# Finding a target band gap among crystals of space group P2/m

Among 9 crystals of space group P2/m, which one has a band gap of 1.658 eV (within 0.070 eV)? We compute candidates singly with r2SCAN in GPAW 26.7.0. Before these calculations, PBE relaxes the crystal structures. The mean atomic mass is known beforehand for every candidate, as the table shows.

```
candidate    mean atomic mass (u)
TiSi3O8                      21.7
GaCdS2Cl                     56.3
Al5Hg                        55.9
Na4MnNiCl8                   34.9
GaHgS2Cl                     74.0
ZnCo3F8                      32.8
Al3Co2CuRu2                  58.1
NaLiCo2O4                    26.5
Sc5InN6                      35.3
```

Earlier results on crystals of space group P2/m guide the search. In that group, crystals whose mean atomic mass is higher mostly have a smaller band gap.

GaHgS2Cl comes first. Its band gap is 0.985 eV.

The result falls short of the target. Next comes GaCdS2Cl, whose mean atomic mass is lower at 56.3 u, and it yields 1.087 eV.

Since the value is too low, we choose Na4MnNiCl8, with a lower mean atomic mass of 34.9 u, and obtain 1.704 eV.

With this the target 1.658 eV is reached, and this crystal is our answer. The search uses three runs.